### Crystals that contain tin: search for a given band gap

We searched 14 crystals that contain tin for one with a band gap of 1.639 eV (within 0.090 eV). Candidates were calculated one after another with PBE+D3(BJ) in Quantum ESPRESSO. Structure relaxation had been done in advance, with PBE. The mean atomic mass was already known for every candidate and is listed below.

```json
[
  {"candidate": "Zn2SiSnO6 (R3)", "mean atomic mass (u)": 37},
  {"candidate": "Ge3SnPb2 (I-4m2)", "mean atomic mass (u)": 125},
  {"candidate": "Si4SnPbC4 (Imm2)", "mean atomic mass (u)": 49},
  {"candidate": "SiGeSnO6 (P1)", "mean atomic mass (u)": 35},
  {"candidate": "SnCO4 (Cc)", "mean atomic mass (u)": 32},
  {"candidate": "SrSnO3 (I4/mcm)", "mean atomic mass (u)": 51},
  {"candidate": "MgSnN2 (P3m1)", "mean atomic mass (u)": 43},
  {"candidate": "GeSnO4 (Cmmm)", "mean atomic mass (u)": 43},
  {"candidate": "CuAg2Sn (Pmm2)", "mean atomic mass (u)": 99},
  {"candidate": "GeSnO4 (Pmn2_1)", "mean atomic mass (u)": 43},
  {"candidate": "SrSnO3 (Imma)", "mean atomic mass (u)": 51},
  {"candidate": "SiGe2Sn3C2 (Cmm2)", "mean atomic mass (u)": 69},
  {"candidate": "AuSn2AsO6 (Pmm2)", "mean atomic mass (u)": 61},
  {"candidate": "SnO2 (I-42d)", "mean atomic mass (u)": 50}
]
```

The choice followed earlier results for crystals that contain tin, in which a higher mean atomic mass was mostly accompanied by a smaller band gap. A first calculation for MgSnN2 gave 0.000 eV. Since the result was too low, we chose SnCO4, with a lower mean atomic mass (32 u). Its result was 1.708 eV. That matched the target of 1.639 eV, and no further crystals were checked.